Which of 13 sheets that contain tellurium has an electron affinity of 3.763 eV, within 0.030 eV? To find out, we calculate the electron affinity for one candidate after another with r2SCAN+rVV10 in VASP. Structure relaxation was done separately with rev-vdW-DF2 before the calculations shown here.

The table below collects the band gap for every candidate, taken from earlier calculations.

```
candidate                             form  band gap (eV)
WMoTe4                        single layer           1.20
CrSiTe3                           2 layers           0.69
WTe2                              4 layers           1.01
MoTe2        turned 180°, Te over a hollow           1.19
Sb4Te5Se                          2 layers           0.47
Sn2BiSb3Te8                       2 layers           0.50
WTeSe                         single layer           1.30
FePTe3                        single layer           0.36
PbSb2Te4                      single layer           1.01
Mo2Te3Se                          2 layers           0.95
GeSnBi4Te8                        2 layers           0.75
SnBiSbTe4                         2 layers           0.56
Sn2TeSe                       single layer           0.86
```

Since earlier results for sheets that contain tellurium show that those with a larger band gap mostly have a smaller electron affinity, we let the band gap guide which candidate comes next.

The first candidate is WTeSe, and its electron affinity comes out as 3.699 eV. Below target. The next choice is WMoTe4, with a smaller band gap of 1.20 eV. Its result is 3.734 eV. That does it: WMoTe4 comes out at 3.734 eV, within the tolerance of the target, after two runs altogether.